**Search among crystals of two elements for a crystal with a set elastic constant C12**

The question addressed is which of 9 crystals of two elements has an elastic constant C12 of 9.5 GPa, within 2.0 GPa. The elastic constant C12 is calculated one candidate at a time with rSCAN in GPAW 26.7.0.

Values of volume per atom from earlier calculations are given below for each candidate.

| candidate | structure | volume per atom (Å³) |
|---|---|---|
| InP | zinc blende | 25.577 |
| InN | rock salt | 12.557 |
| TlI | rock salt | 43.601 |
| TlCl | rock salt | 32.898 |
| AlAs | zinc blende | 22.888 |
| PbSe | rock salt | 29.431 |
| BaS | rock salt | 33.304 |
| BaTe | rock salt | 44.286 |
| InAs | zinc blende | 28.412 |

Among crystals of two elements, a larger volume per atom has mostly been found together with a lower elastic constant C12 in earlier results. The choice of the next candidate is guided by this. A first calculation was made for PbSe, giving 13.3 GPa. Since the result was too high, TlCl was chosen next for its larger volume per atom of 32.898 Å³. A value of 9.3 GPa was obtained. This crystal is therefore taken to be the one sought, and the search is concluded after two runs.